## Lattice parameter a of Co2Cu4PdPt (P4mm) as a function of pressure, and where it meets the target

The question here is at which pressure the lattice parameter a of Co2Cu4PdPt (P4mm) reaches 2.57 Å, within 0.01 Å. I answered it with EAM calculations in LAMMPS 22 Jul 2025. Keep in mind that we can run it at 0, 5, 10 and 15 GPa, and at no other setting.

The first run, at 0 GPa, gave 2.63 Å. The value so far is too high. Since pressure usually shortens the lattice parameters, the next setting belongs on the side that corrects this, so I tried 10 GPa, which gives 2.57 Å. This result is close enough to 2.57 Å, so no further runs are needed. The search took two runs in total.